Target minimum optical phonon frequency of GeTe (R3m) and the strain along [0001] under uniaxial stress that yields it

Calculations with PET-MAD-S 1.6 in UPET determine at which strain along [0001] under uniaxial stress the minimum optical phonon frequency of GeTe (R3m) comes to 107 cm⁻¹ within 1 cm⁻¹. The available settings are limited to -1.2, 0, +1.2 and +2.4 %.

The first run, at 0 %, gives 111 cm⁻¹.

This is too high, and a single run does not show which way to go, so we add a run at +1.2 %. It gives 115 cm⁻¹.

A straight line through the last two runs reaches the target at about -1.2 %. The nearest available setting is -1.2 %, which gives 107 cm⁻¹.

This value is within the tolerance, which ends the search.